Tuning the minimum direct gap of YSc2InO6 (R3) by varying the biaxial strain in the (0001) plane

At which biaxial strain in the (0001) plane does the minimum direct gap of YSc2InO6 (R3) come to 4.075 eV, within 0.010 eV? This is found out here by a series of calculations with r2SCAN, carried out in GPAW. The choice of settings is limited, since a run can be set up only at 0, +0.5, +1 and +1.5 %.

The search is started at 0 %, where 4.358 eV is obtained. The search was started at an extreme setting, and the result came out too high. Only one direction is left open. With +0.5 %, the next run yields 4.285 eV. A linear estimate from the last two runs puts the target at about +1.94 %. Since the nearest setting that can be used is +1.5 %, the next run is made there. It gives 4.073 eV. The target is therefore met within the tolerance, and the search ends here after three runs.

For reference, every run made so far is given below, in order.

| strain (%) | minimum direct gap (eV) |
|---|---|
| 0 | 4.358 |
| 0.5 | 4.285 |
| 1.5 | 4.073 |